Which of the crystals of space group P3m1 that contain carbon meets a target elastic constant C44

Here the question is which of 12 crystals of space group P3m1 that contain carbon reaches an elastic constant C44 of 48 GPa, within 2 GPa. We answer it by calculating one candidate after another with SevenNet-l3i5 in SevenNet.

Earlier calculations give the formation energy of each candidate, as the table below lists.

```json
[
  {"candidate": "Hf3Ti3Si2C4", "formation energy (eV/atom)": -0.8684},
  {"candidate": "Si5SnPbC5", "formation energy (eV/atom)": 0.1953},
  {"candidate": "TaSi2C3", "formation energy (eV/atom)": -0.1302},
  {"candidate": "NbCrC", "formation energy (eV/atom)": -0.1534},
  {"candidate": "NbVSi3C5", "formation energy (eV/atom)": -0.0461},
  {"candidate": "HfSi7C8", "formation energy (eV/atom)": -0.1876},
  {"candidate": "Ti3Ta3Al2C4", "formation energy (eV/atom)": -0.7496},
  {"candidate": "Si7PbC8", "formation energy (eV/atom)": 0.0476},
  {"candidate": "NbCrSi3C5", "formation energy (eV/atom)": -0.0040},
  {"candidate": "Ti3Al2Mo3C4", "formation energy (eV/atom)": -0.5134},
  {"candidate": "PtSi5SnC5", "formation energy (eV/atom)": 0.0090},
  {"candidate": "Si3Sn4C", "formation energy (eV/atom)": 0.4563}
]
```

Earlier results indicate that, within crystals of space group P3m1 that contain carbon, the elastic constant C44 is mostly lower where the formation energy is higher. This trend guides the selection. The first candidate is NbVSi3C5, and its elastic constant C44 is 44 GPa. To raise the result, the next candidate is TaSi2C3, whose formation energy of -0.1302 eV/atom is lower. It gives 49 GPa. This crystal fits the target of 48 GPa, and the search concludes after two runs in total.